To find out which strain along [001] under uniaxial stress brought the volume per atom of Ba2ScTaO6 (P4/mmm) to 14.28 Å³ (within 0.01 Å³), I did a series of calculations in UPET 0.3.1 with PET-OMat-S. Only the settings -1.5, -1, -0.5 and 0 % were available for runs, so I could not check anything in between.

Starting at -1 %, I got 14.33 Å³.
The result so far was too high, and stretching a crystal usually gives it more volume. That pointed to -1.5 % as the next setting, which gave 14.29 Å³.
With that run inside the tolerance, the search was complete after two runs.